### How to screen crystals of two elements for a target Debye temperature

In this example, the question is which of 8 crystals of two elements has a Debye temperature of 222 K, within 20 K. We calculate the Debye temperature for one candidate at a time, using PBE+D4 in CP2K 2026.2.

Since the volume per atom of each candidate was calculated earlier, we can list it right away:

| candidate | structure | volume per atom (Å³) |
|---|---|---|
| AlP | wurtzite | 20.277 |
| InBi | Pmmn | 29.678 |
| Li2S | antifluorite | 14.930 |
| CdS | zinc blende | 25.579 |
| CdSe | zinc blende | 28.883 |
| InN | zinc blende | 15.926 |
| CuCl | wurtzite | 19.169 |
| CdTe | zinc blende | 35.145 |

What do earlier results for crystals of two elements tell us? Mostly, a larger volume per atom goes together with a lower Debye temperature, and we will let this guide the choice. The first candidate is CdTe, and its Debye temperature comes out as 152 K. That falls short, so the next candidate is InBi, with a smaller volume per atom of 29.678 Å³. Its result is 154 K. This is too low, so a crystal with a smaller volume per atom is taken next: CdS, with 25.579 Å³. It gives 211 K. That value is close enough to the target of 222 K, and this crystal is the one the search was after. It took three runs.